Selection of sheets that contain tellurium with a given ionisation energy

This section looks for an ionisation energy of 5.191 eV, to within 0.020 eV, among 10 sheets that contain tellurium. The ionisation energy of each candidate is computed separately with PBE+D3 in VASP 6.6.1. Before these calculations, all structures had been relaxed with PBE+D3(BJ).

Values of the band gap for all candidates were available from earlier calculations and are collected below.

| candidate | form | band gap (eV) |
|---|---|---|
| Bi2Te3 | 2 layers | 0.56 |
| BiSbTe2Se | 3 layers | 0.31 |
| BiSb3Te4Se2 | single layer | 0.70 |
| InTe | parallel, Te over Te | 1.26 |
| Bi3SbTe6 | single layer | 0.94 |
| BiSbTe3 | 2 layers | 0.46 |
| Bi2Te2Se | parallel, Te over Bi | 0.62 |
| GaTe | 3 layers | 0.51 |
| Sb2Te3 | 2 layers | 0.40 |
| Bi4Te3S3 | single layer | 0.49 |

Since earlier results for sheets that contain tellurium mostly pair a larger band gap with a higher ionisation energy, the candidates are chosen accordingly.

A first calculation for BiSb3Te4Se2 gives 4.964 eV.

The result falls short of the target. The next candidate therefore has a larger band gap: Bi3SbTe6 (0.94 eV), which gives 5.190 eV.

The crystal matches the target value 5.191 eV within the tolerance, which ends the search.